# Finding the biaxial strain in the (010) plane that gives Si2N2O (Cmc2_1) a wanted band gap

Question: what biaxial strain in the (010) plane gives Si2N2O (Cmc2_1) a band gap of 4.24 eV, within 0.03 eV? Runs at several settings with LDA in ABINIT 10.8.3 answer it. Structural relaxation was done first, with PBEsol, and the calculations here were run on the resulting structures. The available settings are 0, +1.2, +2.4 and +3.6 %. Runs at other values are not possible.

Starting at 0 %, the value comes out as 4.88 eV. First run: extreme setting, value too high. Only the settings on one side remain, so +1.2 % comes next. Result: 4.67 eV.

A straight line through the last two runs reaches the target at about +3.7 %. The nearest available setting is +3.6 %, which gives 4.22 eV. This is within the tolerance, so the search stops here.